Which of 10 crystals that contain tin has a minimum direct gap of 2.455 eV, within 0.050 eV? The minimum direct gap is calculated with PBE0@PBE in GPAW 26.7.0, one candidate at a time. The crystal structures were relaxed beforehand with r2SCAN+D3(BJ). The mean atomic mass of every candidate is already known and is listed below.

```
candidate          mean atomic mass (u)
Sn3Se5S (P31m)                       87
Pt2SnSe3S3 (P3m1)                    94
HfSn2SeS5 (P3m1)                     73
MgSnO2 (P4mm)                        44
SnSeS (C2/m)                         77
SnS2 (CdI2 type)                     61
ZrSnSe2S2 (P3m1)                     72
SnSeS (P6_3mc)                       77
MoSnS4 (P-6m2)                       57
ZnSn5O6 (P4mm)                       63
```

For crystals that contain tin, earlier results show that mean atomic mass and minimum direct gap mostly move in opposite directions: a higher mean atomic mass usually means a smaller minimum direct gap. The choice follows from this.

The first candidate is ZrSnSe2S2, with a minimum direct gap of 2.815 eV.

This is too high, so the next candidate should have a higher mean atomic mass: Sn3Se5S, with 87 u. It gives 2.422 eV.

Its value matches the target of 2.455 eV within the tolerance, and the search stops after two runs.